### Search among films that contain cadmium for a target ionisation energy

Which of 10 films that contain cadmium has an ionisation energy of 5.922 eV, within 0.060 eV? The search answers this by calculating one candidate at a time with PBEsol in Quantum ESPRESSO 7.5.

Earlier calculations give the band gap for every candidate. They are listed below.

```
candidate         crystal structure                   film  band gap (eV)
Cd5SeS4(11-20)                  R3m                  8.3 Å          1.562
CdSiP2(11-20)                     –  8 Å, P at the surface          0.502
MgZn3CdS5(11-20)                R3m                  3.9 Å          2.725
CdS(10-10)                 wurtzite                 10.7 Å          1.406
Cd2P3I(001)                    C2/c                  7.4 Å          0.256
HfCdAs2O8(100)                I-4m2                  3.4 Å          2.029
HgCdTe2(110)                 Pmc2_1                  8.0 Å          0.980
CdSe(110)               zinc blende                 17.2 Å          0.946
Cd3TeSe2(11-20)                P3m1                  8.8 Å          1.293
Ga4CdSb4S(11-20)                R3m                  6.4 Å          0.282
```

For films that contain cadmium, earlier results link band gap and ionisation energy. A higher value of one mostly comes with a higher value of the other. The choice of candidates follows this. CdSe(110) is calculated first. It gives 5.660 eV. This is below the target. The next crystal is Cd3TeSe2(11-20), whose band gap of 1.293 eV is larger. It gives 5.525 eV. Cd3TeSe2(11-20) does not follow the rule of thumb. Its result lies further from the target. Clearly the band gap is not the whole story, and the search continues. Since the value was below the target, we chose a crystal with a larger band gap. The choice was Cd5SeS4(11-20), at 1.562 eV, which gave 5.919 eV. The result matches the target of 5.922 eV within the tolerance. The search ends with this crystal.